Calculations with PBE, run in Quantum ESPRESSO, were set up to find the thickness of a film with (11-20) faces at which the work function of TiMoN2 (P-6m2) reached 3.86 eV, give or take 0.01 eV. Only a fixed set of settings was available for the simulations: 4.3, 5.7, 7.2 and 8.6 Å.

The first run, at 8.6 Å, gave 4.05 eV. The first run had used the setting at one end of the range, and its value came out too high. That left only settings on one side, so the next run used 7.2 Å, which gave 4.04 eV. The change was in the right direction but too small, so 5.7 Å was tried next and gave 4.00 eV. Since the last step had not gone far enough, a run at 4.3 Å followed. It gave 3.86 eV. That settled it. The result lay within the tolerance, and four runs had been enough.